## Finding a crystal with a chosen density among crystals that contain gallium

Among 13 crystals that contain gallium, one is sought whose density is 4.58 g/cm³ within 0.10 g/cm³. Calculations with PBE in VASP 6.6.1 are run on one candidate after another.

The mean atomic mass of each candidate is known in advance and listed here.

| candidate | structure | mean atomic mass (u) |
|---|---|---|
| TiGa5Co | P4/mmm | 65.06 |
| GaAl3N4 | Pm | 25.84 |
| Mn6GaSn | P-6m2 | 64.76 |
| YScGaN3 | Pm | 40.93 |
| ScAlGaInN4 | Pm | 39.06 |
| GaHF2 | P4/mmm | 27.18 |
| Al2GaInN4 | Cm | 36.82 |
| GaIn3Sb2As2 | Cm | 100.94 |
| CaGaNi2Si | I4mm | 51.05 |
| BaLiGaF6 | P-31c | 36.44 |
| ScGaN2 | Pna2_1 | 35.67 |
| AlGa2As3 | I-4m2 | 65.20 |
| ScAlGa4N6 | Cm | 36.24 |

For crystals that contain gallium, the mean atomic mass and the density have mostly risen together in earlier results. So we pick candidates with that in mind. The search opens with YScGaN3, whose density is 5.53 g/cm³. The last result sits above the target. Next comes GaAl3N4, with its lower mean atomic mass of 25.84 u, and it gives 3.93 g/cm³. Drawing a straight line through the last two results, the target should lie near a mean atomic mass of 31.97 u. The closest remaining candidate is ScGaN2 (35.67 u), which gave 4.52 g/cm³. This is the one. No further candidates are needed.